We seek the biaxial strain in the (0001) plane at which Cd4HgTe5 (R3m) attains a strain normal to the plane of -0.673 % to within 0.100 %, determining it through PBEsol calculations in VASP 6.6.1. It should be kept in mind that the available settings are limited to -1.6, -0.8, +0.8 and +1.6 %.

At -0.8 %, the initial calculation yields 0.674 %. The result so far was too high, and since a crystal that is stretched in a plane usually gets thinner across it, the next run used +1.6 %, which gave -1.311 %.

On a linear estimate the target lies at about +0.83 %, and at +0.8 %, the nearest setting available, one obtains -0.660 %. As this result falls within the tolerance around the target of -0.673 %, the search stopped at this point.